This section describes a search for the thickness of a film with (001) faces at which the calculated net spin moment per atom of Co (fcc) equals 1.623 μB within 0.006 μB. All runs used vdW-DF-cx as implemented in SIESTA 5.4.2. The structures employed here were taken from earlier relaxations performed with PBEsol. Runs are available at 5.2, 8.7, 12.1 and 15.6 Å and at no other settings.

A calculation at 5.2 Å gives a value of 1.747 μB.

Since the first run was made at an extreme setting and the value obtained was too high, the remaining settings all lie on one side. Of these, 8.7 Å is the next, and it gives 1.668 μB.

The change is in the correct direction but too small. A run at 12.1 Å, further along, gives 1.642 μB.

This moves towards the target but does not reach it. Continuing in the same direction to 15.6 Å yields 1.623 μB.

This meets the target within the tolerance, and the search is therefore complete.

A full record of the runs, in the order in which they were made, is given below.

\begin{tabular}{lr}
\hline
thickness (Å) & net moment per atom (μB) \\
\hline
5.2 & 1.747 \\
8.7 & 1.668 \\
12.1 & 1.642 \\
15.6 & 1.623 \\
\hline
\end{tabular}